Finding a crystal with a target density among crystals that contain tellurium

Here we search among 14 crystals that contain tellurium for a crystal with a density of 3.88 g/cm³, give or take 0.10 g/cm³. Each candidate is calculated separately with PET-MAD-S 1.6 in UPET 0.3.1.

To guide the search, we use the mean atomic mass, which is already known for every candidate and is listed in the following table.

| candidate | structure | mean atomic mass (u) |
|---|---|---|
| GaCuTeS | R3m | 73.2 |
| Sn2Pb2Te3Se | C2/m | 139.2 |
| TlBiTe2 | R-3m | 167.1 |
| Zn5Cd2Te7 | R3m | 103.2 |
| GaTe | rock salt | 98.7 |
| Sc4GeSnTe8 | C222 | 99.4 |
| Mg2TeS | P-4m2 | 52.1 |
| Mg2Cd3Te4S | Cm | 92.8 |
| Ca4TeSe3 | Pm-3m | 65.6 |
| CdPbTeS | P3m1 | 119.8 |
| Cd3PbTe4 | R3m | 131.9 |
| LaBiTe2F2 | P3m1 | 106.8 |
| ZnCd3Te3Se | R3m | 108.0 |
| CsLiTeO4 | I-4 | 47.3 |

We can let earlier results guide the search. Among crystals that contain tellurium, those with a higher mean atomic mass have mostly also shown a higher density.

A first calculation for GaTe gives 6.51 g/cm³.

This is too high, so we next try a crystal with a lower mean atomic mass: CsLiTeO4, whose mean atomic mass is 47.3 u. It gives 3.83 g/cm³.

This crystal therefore meets the target of 3.88 g/cm³ within the tolerance, and the search stops after two runs.